The target is a minimum direct gap of 1.88 eV ± 0.08 eV. Among 10 crystals of space group I4_1/a, candidates are calculated one by one using PBE (VASP).

Earlier calculations give the formation energy of each candidate:

\begin{tabular}{lr}
\hline
candidate & formation energy (eV/atom) \\
\hline
CaZnF4 & -3.111 \\
BiSbO4 & -1.288 \\
ZnCdF4 & -2.220 \\
YNbO4 & -3.212 \\
WPbO4 & -1.938 \\
LaNbO4 & -3.204 \\
TaBiO4 & -2.198 \\
ScNbO4 & -3.068 \\
NaIO4 & -0.673 \\
SrMoO4 & -2.606 \\
\hline
\end{tabular}

Candidates are ordered using a trend found earlier for crystals of space group I4_1/a, in which a higher formation energy mostly goes with a smaller minimum direct gap.

The first calculation, for BiSbO4, yields 2.26 eV.

This is above the target, so the next candidate has a higher formation energy: NaIO4, with a formation energy of -0.673 eV/atom. It gives 1.91 eV.

As this result lies within tolerance of the target value, this crystal is the one sought.